Target: a density of 8.63 g/cm³ for HfPtSe4 (P2/m), within 0.02 g/cm³, to be reached by adjusting the biaxial strain in the (100) plane. Runs use PBE+D3(BJ) in GPAW. Calculations are available at -3.6, -2.4, -1.2 and 0 % and at no other settings.

At 0 % the result is 8.52 g/cm³.
Stretching a crystal usually lowers its density. With the current value too low, that points to −1.2 %, which gives 8.64 g/cm³.
Done. At −1.2 % the result is 8.64 g/cm³, within range of 8.63 g/cm³, after two runs.
By interpolation between the runs, the setting for exactly 8.63 g/cm³ is about −1.10 %.